Adjusting share of In replaced by Al to reach a target volume per atom in Ga2In6Te3Se5 (Pm)

The question is at which share of In replaced by Al the volume per atom of Ga2In6Te3Se5 (Pm) reaches 27.26 Å³, within 0.20 Å³. We answer it with PBE+D3(BJ) calculations in GPAW 26.7.0. Keep in mind that the calculations are available at 0, 16.7, 66.7, 83.3 and 100 % and at no other settings.

We start at 0 %. This gives 30.08 Å³.
Starting from an extreme setting, the first result was too high. Settings on that side are exhausted by definition, so we move inward to 16.7 %. The result there is 29.62 Å³.
We moved toward the target but did not reach it, so we continue to 83.3 %. The result is 27.31 Å³.
This falls inside the tolerance, so no further runs are needed. In total the search took three runs.